For Nb (bcc), the bulk modulus is to be brought to 168.41 GPa, within 1.00 GPa, by choice of share of Nb replaced by Ta. Each run is a calculation with PBE in GPAW 26.7.0. Runs can be carried out at 0, 25, 50, 75 and 100 % and at no other setting.

Starting at 75 % gives 190.28 GPa.

The value is too high, and the direction is not yet known. A second run at 25 % gives 175.29 GPa.

The linear estimate from the last two runs is about 2 %. The next run is at the nearest setting, 0 %, and gives 168.61 GPa.

This meets the target 168.41 GPa within the tolerance. The search ends, having taken three runs.